# Matching a target formation energy within crystals that contain cadmium

Which of 11 crystals that contain cadmium has a formation energy of −0.9007 eV/atom, within 0.0800 eV/atom? Formation energy is calculated one candidate at a time with SevenNet-l3i5 in SevenNet 0.13.0.

The table gives the volume per atom of each candidate, taken from earlier calculations.

| candidate | volume per atom (Å³) |
|---|---|
| Cd2SiO4 (spinel) | 12.24 |
| MgCd2SeS2 (P3m1) | 26.36 |
| MgAlGa3CdO8 (R3m) | 11.14 |
| CdFePtPb (P4mm) | 18.28 |
| ZnCd3Sn2O8 (Pm) | 12.85 |
| Ca2ZnCdSe4 (P4/mmm) | 24.44 |
| Mg3CdF8 (Cmcm) | 12.48 |
| ZnCdSi2As4 (I-4) | 23.56 |
| CdSnO3 (Pnma) | 12.69 |
| Zn3CdS2O2 (Amm2) | 17.94 |
| AlGa2Cd3Bi3Te3 (Cm) | 34.99 |

Earlier results for crystals that contain cadmium show that those with a larger volume per atom mostly have a higher formation energy. This guides the choice. Run 1 is ZnCd3Sn2O8, with formation energy at −1.3357 eV/atom. The value lies below the target, and a candidate with a larger volume per atom is taken: CdFePtPb (18.28 Å³), which gives 0.2519 eV/atom. This is too high, so a crystal with a smaller volume per atom is taken next: Zn3CdS2O2, whose volume per atom is 17.94 Å³. It gives −0.9760 eV/atom. −0.9760 eV/atom for Zn3CdS2O2 meets the target of −0.9007 eV/atom, after three runs.